Question: at which biaxial strain in the (100) plane does the strain normal to the plane of HfWO5 (Pm) reach 1.9 %, within 0.2 %? Calculations with PBEsol in VASP 6.6.1 answer it. We can run at -3, -1.5, +1.5 and +3 % only.

The search starts at +3 %, which gives -1.9 %. The current result is too low. This points to +1.5 %, because a crystal that is stretched in a plane usually gets thinner across it, and the run at +1.5 % gives -0.9 %. A straight line through the last two runs reaches the target at about -2.7 %. The nearest available setting, -3 %, gives 1.8 %. The result is within tolerance, which ends the search after three runs.